At which biaxial strain in the (10-10) plane does the density of Zn2GeSnO6 (R3) reach 6.86 g/cm³, within 0.01 g/cm³? We answer this with rigid-ion Morse calculations in LAMMPS. Only the settings -0.75, 0, +0.75 and +1.5 % are available, so the search is limited to these values.

The search opens with a run at 0 %, which gives 6.80 g/cm³. So far the result is too low. We know that stretching a crystal usually lowers its density, so the next run uses −0.75 %. It gives 6.86 g/cm³. That result is close enough to the target of 6.86 g/cm³, and we stop after two runs.